### A step-by-step search among crystals of space group P2_1/m for a target mean nearest-neighbour distance

We have 12 crystals of space group P2_1/m. We want one with a mean nearest-neighbour distance of 2.476 Å, give or take 0.040 Å. Each candidate is calculated separately with PBEsol in VASP. Before starting, look at the mean atomic mass. The table gives it for all candidates.

| candidate | mean atomic mass (u) |
|---|---|
| ZrHfSi2 | 81 |
| BaTeO3 | 63 |
| TaNb3N4 | 64 |
| Mn2SO | 39 |
| Ti2Ni2SiGe | 52 |
| Si2CN4 | 18 |
| Na2NiO2 | 27 |
| KLaSiS4 | 48 |
| TaVNi6 | 73 |
| Ag2SiSnCO7 | 41 |
| LuTa3O9 | 66 |
| RbHfAgTe3 | 126 |

Earlier results for crystals of space group P2_1/m show a trend. Those with a higher mean atomic mass mostly have a larger mean nearest-neighbour distance. We use this to guide our choice. Our first choice is RbHfAgTe3. For it we obtain 2.933 Å. The target is lower than this. We move to a crystal with a lower mean atomic mass. That is TaVNi6, at 73 u. The result is 2.464 Å. That is a match. The crystal meets the target of 2.476 Å, and the search ends after two runs.